**Searching among crystals of space group P3m1 that contain selenium for a given band gap**

Which of 10 crystals of space group P3m1 that contain selenium has a band gap of 1.447 eV, within 0.040 eV? To find out, the band gap is calculated with LDA in ABINIT 10.8.3 for one candidate at a time. The structures used here are those obtained from a preceding relaxation with PBEsol. As a guide, the known mean atomic mass of each candidate is collected in the table that follows.

| candidate | mean atomic mass (u) |
|---|---|
| Mg3Se2S | 43.8 |
| Zn2SeS | 60.4 |
| BeCdTeSe | 82.0 |
| MgZnSe2 | 61.9 |
| Zn3Se2S | 64.4 |
| MgZnSeS | 50.2 |
| Hg2SeS | 128.1 |
| MgCdTeSe | 85.8 |
| Cd2SeS | 84.0 |
| Pb2SeS | 131.4 |

Among crystals of space group P3m1 that contain selenium, a higher mean atomic mass has mostly gone together with a smaller band gap in earlier results, and the search makes use of this.

We begin with Hg2SeS, which gives 0.000 eV. Being too low, the value points to a lower mean atomic mass. Accordingly, MgZnSe2 (61.9 u) is calculated next, giving 1.454 eV. Since this falls within the tolerance, the search is complete and this crystal is the answer.